### Screening crystals that contain tungsten for a chosen formation energy

The search covers 10 crystals that contain tungsten, with a formation energy of −0.40 eV/atom, within 0.01 eV/atom, as the aim. One candidate at a time is calculated with PET-OMAD-S in UPET.

The table below lists the volume per atom of every candidate, taken from earlier calculations.

| candidate | structure | volume per atom (Å³) |
|---|---|---|
| NbAl7Rh3W | P312 | 14.8 |
| NbW2Si6 | Fmmm | 13.7 |
| WMoSi4 | Cmmm | 13.3 |
| NbAl10W | R-3 | 15.5 |
| TaVWC3 | P3m1 | 10.0 |
| Zr3HfWC5 | R3m | 12.0 |
| Al3W2 | I4/mmm | 15.3 |
| AlW2Si3 | P4mm | 13.8 |
| VWSi2Ge2 | P4/mmm | 13.7 |
| VW2CN2 | Amm2 | 9.6 |

Among crystals that contain tungsten, a larger volume per atom has mostly come with a higher formation energy in earlier results, which guides the selection. The first candidate is WMoSi4, with a formation energy of −0.52 eV/atom. The result is too low, which points to a larger volume per atom. The next candidate is therefore NbAl7Rh3W, with a volume per atom of 14.8 Å³, and it gives −0.40 eV/atom. This is the crystal in question, and no further candidates need be examined.